Out of 12 films with (001) faces that contain iodine, one with an electron affinity of 1.955 eV is wanted, within 0.100 eV. The electron affinity of each candidate is calculated separately, with PBEsol in Quantum ESPRESSO 7.5.

For each candidate, the mean nearest-neighbour distance has been calculated before. These values are collected in the table below.

| candidate | crystal structure | film | mean nearest-neighbour distance (Å) |
|---|---|---|---|
| KNa2I3(001) | – | 10 Å, Na at the surface | 3.2806 |
| PbI2(001) | rutile | 7.1 Å | 3.0968 |
| Cd2P3I(001) | C2/c | 7.4 Å | 2.4592 |
| CsBaI3(001) | Pnma | 10.1 Å | 3.4693 |
| NaI(001) | rock salt | 12.8 Å | 3.1625 |
| CsI(001) | rock salt | 3.8 Å | 3.8160 |
| RbI(001) | – | 8 Å, Rb at the surface | 3.5570 |
| TlI(001) | – | 8 Å, Tl at the surface | 3.1322 |
| NaIO4(001) | I4_1/a | 14.7 Å | 1.9102 |
| Rb2KI3(001) | – | 10 Å, Rb at the surface | 3.4960 |
| KI(001) | – | 8 Å, K at the surface | 3.3795 |
| Cs2KI3(001) | – | 10 Å, Cs at the surface | 3.5025 |

Earlier results for films with (001) faces that contain iodine show that those with a larger mean nearest-neighbour distance mostly have a smaller electron affinity. This guides the choice of candidates.

Starting with TlI(001), the calculated electron affinity is 2.860 eV.

Since the value is too high, the next choice is CsBaI3(001), with a larger mean nearest-neighbour distance of 3.4693 Å. The result is 1.923 eV.

With this result, the search for a crystal near 1.955 eV is complete.